Among 15 crystals of space group Amm2, one with a density of 14.4 g/cm³ ± 0.3 g/cm³ is to be found. EAM calculations in LAMMPS 22 Jul 2025 are made for one candidate at a time. Known values of mean atomic mass for all candidates are given in the following table.

```
candidate   mean atomic mass (u)
TaW3Mo2                      154
Mg5Al3                        25
Fe2NiCu4Pt                    77
Fe6CoPt                       74
Ta3WMo2                      153
Cu3AgPt2                     115
Fe3Ni5Pt4                    103
Fe3NiPdPt                     88
Fe6CoPd                       63
Ti3Ag5                        85
Fe6CoNi                       57
Fe3Ni5Pt8                    126
Co9Cu                         59
Fe3Co7                        58
Co9Ag                         64
```

Earlier results for crystals of space group Amm2 show that those with a higher mean atomic mass mostly have a higher density. This was used to guide the choice of candidates.

A first calculation for Co9Cu yields 8.8 g/cm³. The result is below the target. Cu3AgPt2, whose mean atomic mass is higher (115 u), is calculated next, and 14.4 g/cm³ is obtained. This crystal is therefore the one that was sought, and the search ends after two runs.